### Finding the biaxial strain in the (100) plane that gives PbTiO3 (P4mm) the wanted in-plane stress

Target: an in-plane stress of −2.6 GPa for PbTiO3 (P4mm), within 0.2 GPa, to be reached by adjusting the biaxial strain in the (100) plane. Runs use PBEsol in VASP. Runs are possible only at -1.5, -0.75, +0.75 and +1.5 %.

The first run, at +1.5 %, gives 2.2 GPa.
Current result too high, and more stretching needs more tensile stress, so the search moves to −0.75 %. Result: −1.3 GPa.
Following a straight line through the last two runs, about −1.59 % should hit the target. At −1.5 %, the nearest setting available, the result is −2.7 GPa.
Close enough to −2.6 GPa, and the search stops here.